The target is a substitution energy of -3.35 eV, within 0.20 eV, among 16 point defects in crystals that contain copper. Calculations with r2SCAN in VASP were done for one candidate at a time. The table below lists the change in volume per atom of each candidate, taken from earlier calculations.

| candidate | crystal structure | defect | change in volume (%) |
|---|---|---|---|
| ZnCu2GeTe4 | I-42m | Mn-doped, cell of 32 atoms | 2.00 |
| VCu3S4 | I-42m | Ti-doped, cell of 32 atoms | 0.83 |
| Li2Cu2TeSe | P4mm | As-doped, cell of 24 atoms | -2.78 |
| VMnCuO4 | Cmcm | Sn-doped, cell of 28 atoms | 1.95 |
| SrCu2As2 | I4/mmm | Li-doped, cell of 25 atoms | 0.41 |
| La2CuO4 | I4/mmm | Te-doped, cell of 35 atoms | 2.46 |
| Mg3CuO4 | Pm-3m | Au-doped, cell of 32 atoms | 3.68 |
| MgCuP | Pnma | Cd-doped, cell of 24 atoms | 4.36 |
| Cu | fcc | Al-doped, cell of 27 atoms | 0.95 |
| YCuO2 | R-3m | S-doped, cell of 52 atoms | 1.62 |
| CaCuAs | P6_3/mmc | Te-doped, cell of 24 atoms | 2.72 |
| InCuO2 | R-3m | Al-doped, cell of 28 atoms | -4.39 |
| GaInCu2O4 | P-3m1 | Ge-doped, cell of 32 atoms | 1.17 |
| Al4CuIr | I422 | Ga-doped, cell of 24 atoms | 0.13 |
| Al4NiCu | P3m1 | Ge-doped, cell of 24 atoms | 0.20 |
| Cu2HgSnS4 | I-42m | Au-doped, cell of 32 atoms | -1.09 |

Earlier results for point defects in crystals that contain copper show that those with a larger change in volume per atom mostly have a higher substitution energy, and this was used to guide the choice of candidates.

First, Ge-doped Al4NiCu was calculated, and the result is 0.67 eV. The value is above the target, so the next candidate has a smaller change in volume per atom. This is As-doped Li2Cu2TeSe (-2.78 %), which gives 0.38 eV. As this is too high, a crystal with a smaller change in volume per atom was needed, and Al-doped InCuO2, at -4.39 %, gives -3.36 eV. As this falls within the tolerance, this crystal is the one sought, and no further crystals were examined.